The aim was to find the biaxial strain in the (001) plane that brings the mean nearest-neighbour distance of Sr6ZnRu2O12 (C2/m) to 2.0790 Å, within 0.0005 Å. I calculated it with PET-OMAD-S+D3(BJ) in UPET. My runs can be set up at -2.4, -1.2, 0, +1.2 and +2.4 % and nowhere else.

My first run was at −1.2 %, and the result is 2.0768 Å. The value is too low. With a single run the direction is not yet clear, so I tried −2.4 % next, which gives 2.0787 Å. I accepted this value, since it lies within the tolerance, and made no further runs.